For Rb4Si2GeCS2 (Cm), we want the strain along [100] under uniaxial stress at which its mean nearest-neighbour distance equals 2.5721 Å within 0.0008 Å. Runs with PBE in VASP 6.6.1 settle this. The settings available for the runs were 0, +0.8, +1.6 and +2.4 %, and no others.

At 0 %, the first calculation gives 2.5608 Å. The value so far is too low. Since stretching a crystal usually moves its atoms apart, the next setting should lie on the side that corrects this, so we try +0.8 %, which gives 2.5662 Å. Drawing a straight line through the last two results, we expect the target at about +1.67 %. The nearest setting we can use is +1.6 %. It gives 2.5718 Å. With this result inside the tolerance, we can stop the search.